# Crystals of space group R-3m: selection by volume per atom

Task: find which of 15 crystals of space group R-3m has a volume per atom of 13.554 Å³, within 0.600 Å³. The volume per atom is calculated for one candidate at a time with vdW-DF-C09 in SIESTA 5.4.2.

Candidates and their known mean atomic masses:

| candidate | mean atomic mass (u) |
|---|---|
| CrPC | 31.66 |
| SnPb4S5 | 110.78 |
| Sc2Se3 | 65.37 |
| NaGaSe2 | 62.66 |
| NbAgP2 | 65.68 |
| LiRhO2 | 35.46 |
| BaHgO2 | 92.48 |
| CoPt | 127.01 |
| PtRh | 149.00 |
| Zr4WC5 | 60.88 |
| VAgP2 | 55.19 |
| GaHgSe2 | 107.06 |
| NaScO2 | 24.99 |
| MnCl2 | 41.95 |
| Sb10S3 | 101.06 |

Earlier results for crystals of space group R-3m show that those with a higher mean atomic mass mostly have a larger volume per atom. This guides the choice of candidates.

1. The search begins with PtRh, for which the result is 14.408 Å³.
2. The value exceeds the target. Next is CoPt, which has a lower mean atomic mass (127.01 u). Result: 13.136 Å³.

The search ends here with this crystal. Total: two runs.